Which of the crystals of space group P-3m1 had the wanted density of states at the Fermi level

Which of 10 crystals of space group P-3m1 had a density of states at the Fermi level of 0.323 states/eV per atom, within 0.010 states/eV per atom? The density of states at the Fermi level was calculated for one candidate at a time with TPSS in VASP. Before these calculations, the crystal structures had been relaxed with PBEsol.

For each candidate, the mean atomic mass was known beforehand:

| candidate | mean atomic mass (u) |
|---|---|
| Ti4Al2PC | 36 |
| Ti4Al2CO | 34 |
| TlIr2Ge2 | 147 |
| TlIr2Sn2 | 165 |
| ZnGa2Ni | 66 |
| ZnNiPb2 | 135 |
| TlIr2Pb2 | 201 |
| ZnNiGe2 | 67 |
| TlIr2Si2 | 129 |
| ZnIn2Ni | 88 |

This rule held for crystals of space group P-3m1 in earlier results: those with a higher mean atomic mass mostly had a lower density of states at the Fermi level. It shaped the order of the search.

The search began with Ti4Al2CO, which gave 0.389 states/eV per atom.

That was too high, so the next candidate had a higher mean atomic mass: ZnNiGe2, with 67 u. It gave 0.388 states/eV per atom.

Too high, and the search moved to a higher mean atomic mass, choosing ZnIn2Ni (88 u), which gave 0.501 states/eV per atom.

The value for ZnIn2Ni ended up further from the target, so the mean atomic mass evidently did not settle everything. The search proceeded. With the result too high, the next pick was TlIr2Pb2, whose mean atomic mass was higher at 201 u. It gave 0.317 states/eV per atom.

This crystal met the target, and the search ended there.